Targeting a given maximum zone-centre phonon frequency without LO shift within crystals of space group Cmmm

Which of 10 crystals of space group Cmmm reaches a maximum zone-centre phonon frequency without LO shift of 354.35 cm⁻¹, to within 30.00 cm⁻¹? Candidates are calculated in turn with LDA in GPAW. Earlier calculations give the volume per atom of each candidate, listed in the table below.

| candidate | volume per atom (Å³) |
|---|---|
| NbSi | 15.140 |
| NbW | 16.032 |
| HfSi | 16.601 |
| NbMo | 15.875 |
| ZnAg3 | 15.385 |
| TiSi | 13.790 |
| TiMo | 14.963 |
| ZrSi | 17.062 |
| SiGeO4 | 8.488 |
| TiSiO4 | 8.947 |

For crystals of space group Cmmm, earlier results link a larger volume per atom with a lower maximum zone-centre phonon frequency without LO shift in most cases, which indicates where to look next.

The first candidate is NbW, with a maximum zone-centre phonon frequency without LO shift of 237.70 cm⁻¹. This is too low, so a crystal with a smaller volume per atom is next: TiMo, with 14.963 Å³. It gives 240.25 cm⁻¹. With the result below the target, the search moves to a smaller volume per atom and takes TiSi (13.790 Å³), which gives 371.47 cm⁻¹. The search therefore ends here, with this crystal as the one sought.